This search asks which of 8 crystals of space group P3m1 has an effective hole mass of 0.22 mₑ to within 0.05 mₑ. Candidates are calculated one by one with LDA, using CP2K. The minimum direct gap of each candidate is known from previous calculations and is given in the table.

```
candidate,minimum direct gap (eV)
ScGa5N6,2.12
Zn6Te5Se,0.70
Zn3Se2S,1.30
Mg3HgSe2S2,0.92
TiAsCl,0.83
ScAlBN3,2.62
ZnHgS2,0.33
TiSi2C3,1.19
```

For crystals of space group P3m1, earlier results suggest that the minimum direct gap and the effective hole mass tend to rise together. That helps in choosing which candidate to try. First we calculate ZnHgS2 and obtain 0.14 mₑ. We need a higher value, so we choose Zn6Te5Se with its larger minimum direct gap of 0.70 eV. It gives 0.19 mₑ. This crystal meets the target of 0.22 mₑ, so the search stops after two runs.